Determination of the biaxial strain in the (001) plane at which MgCdF4 (Cmmm) attains a given volume per atom

The volume per atom of MgCdF4 (Cmmm) is to be brought to 13.68 Å³, with a tolerance of 0.02 Å³, by varying the biaxial strain in the (001) plane. All values are obtained from PBE calculations in SIESTA. It is assumed that runs are possible at -0.5, 0, +0.5 and +1 % and at no other settings.

First, the calculation is carried out at 0 %. The result is 13.58 Å³. The next setting is fixed by the observation that stretching a crystal usually gives it more volume. As the present value is too low, the run is made at +1 %. It gives 13.73 Å³. Drawing a straight line through the two most recent results places the target at about +0.67 %. The calculation is carried out at +0.5 %, the setting closest to this, giving 13.65 Å³. The target of 13.68 Å³ cannot be met with the available settings. It falls between the results for the adjacent settings +0.5 % and +1 %, neither of which is close enough. The setting +0.5 % is the nearest, with 13.65 Å³. By straight-line interpolation, the target would be reached at about +0.69 %.